# MnFeNiPt (Pmmm): shear strain between [100] and [010] required for a given mean nearest-neighbour distance

The shear strain between [100] and [010] is sought at which MnFeNiPt (Pmmm) has a mean nearest-neighbour distance of 2.493 Å (tolerance 0.004 Å). Runs are done with PBEsol in VASP. Calculations are restricted to the settings 0, +2.25, +4.5 and +6.75 %.

The first run, at 0 %, gives 2.582 Å.

With +4.5 %, the next run gives 2.524 Å. This follows from the first run, which used the outermost setting and returned a value that was too high, so only one side of the range was left to search.

By a linear estimate the target lies at about +6.9 %. The nearest setting, +6.75 %, is run next and gives 2.495 Å.

The search ends here, since the result is close enough to the target. Total: three runs.